The question is which of these 11 crystals of three elements has a band gap of 0.91 eV, within 0.20 eV. The band gap is calculated with PBE0 in the unnamed code, one candidate at a time.

Every candidate has a known mean atomic mass, shown in the following table.

```
candidate,structure,mean atomic mass (u)
HfTiO4,I4_1md,48
CdGeP2,I-42d,62
Bi2SeO2,I4/mmm,106
Ga2In5As7,R3m,88
GaCuSe2,I-42d,73
TiSnO4,I-4m2,38
Ga3AlN4,R3m,37
Sn5PbTe6,C2/m,131
Ga2In5P7,R3m,66
CaGeO3,R-3,32
TiNiGe,half-Heusler,60
```

For crystals of three elements, earlier results link a higher mean atomic mass to a smaller band gap in most cases. This is used to pick the next candidate.

First up is HfTiO4. Its band gap comes out at 4.80 eV. Too high. The next candidate is Sn5PbTe6, whose mean atomic mass is higher at 131 u, and it gives 0.97 eV. The calculation for Sn5PbTe6 gives 0.97 eV, which meets the target of 0.91 eV after two runs.